I tried to determine the biaxial strain in the (001) plane at which ScAl2GaN4 (Pm) reaches a mean nearest-neighbour distance of 1.9103 Å, allowing a deviation of 0.0010 Å. All runs were done with PET-MAD-S 1.6 in UPET. I could only run the calculations at -1.6, -0.8, 0, +0.8 and +1.6 %.

The first calculation was at 0 %, and the result was 1.9165 Å. Because stretching a crystal usually moves its atoms apart, and my value was too high, I tried -1.6 % next and obtained 1.9044 Å. From a linear estimate based on the last two runs, the target should be at about -0.82 %. I ran the closest available setting, -0.8 %, and got 1.9103 Å. The result is within the tolerance, which ended the search after three runs.